At which biaxial strain in the (001) plane does the minimum direct gap of La3Ti2N3O4 (I-4m2) come to 1.24 eV, give or take 0.01 eV? We answer this with PBE runs in SIESTA. The available settings are limited to -4.5, -3, -1.5 and 0 %, and the answer must be sought among these.

We started at 0 % and got 1.04 eV.

Since the first run already used an extreme setting and its value was too low, the search can only move one way. −3 % is next and gives 1.19 eV.

From a straight line through the two latest results, the target should be near −4.0 %. At −4.5 %, the closest option, the result is 1.24 eV.

That matches 1.24 eV within the tolerance. Search finished.

All runs so far, in the order we ran them:

| strain (%) | minimum direct gap (eV) |
|---|---|
| 0 | 1.04 |
| −3 | 1.19 |
| −4.5 | 1.24 |